The biaxial strain in the (010) plane that gives Ba3SrCu4O8 (Cm) a chosen volume per atom

For Ba3SrCu4O8 (Cm), the volume per atom depends on biaxial strain in the (010) plane. The aim is a value of 15.962 Å³, within 0.030 Å³. The calculations are done with r2SCAN in VASP 6.6.1. The settings at which a calculation may be performed are restricted to 0, +1, +2 and +3 %.

The first result is 16.636 Å³. It comes from the run at +3 %. So far the result was too high. It is known that stretching a crystal usually gives it more volume. That pointed to +2 % as the next setting. The run gave 16.408 Å³. Draw a straight line through the last two results. It meets the target near 0.0 %. The closest setting is 0 %, which gives 15.979 Å³. The target is met within the tolerance. That ends the search after three runs.